Which of 11 crystals of space group I-42d has a formation energy of -0.64 eV/atom, within 0.09 eV/atom? The formation energy is calculated for one candidate at a time with PBEsol in VASP.

The table below gives the known mean atomic mass of every candidate.

```
candidate  mean atomic mass (u)
MgPbP2                    73.36
NaBO2                     16.45
NaAlTe2                   76.29
GaAlN2                    31.18
NaGaSe2                   62.66
BSi2As                    35.48
Mg2SiO4                   20.10
GeS2                      45.58
MgZnS2                    38.45
CaSiP2                    32.53
CdSnBi2                  162.27
```

Within crystals of space group I-42d, the formation energy is mostly higher where the mean atomic mass is higher. Earlier results show this trend. It guides which candidate comes next.

The first run is for MgPbP2. Its formation energy is -0.07 eV/atom. Above the target. The search turns to GeS2, whose mean atomic mass is 45.58 u, a lower value. Its result is -0.34 eV/atom. Too high. CaSiP2 is chosen next for its lower mean atomic mass of 32.53 u. The result is -0.69 eV/atom. The crystal meets the target. No further candidates are needed.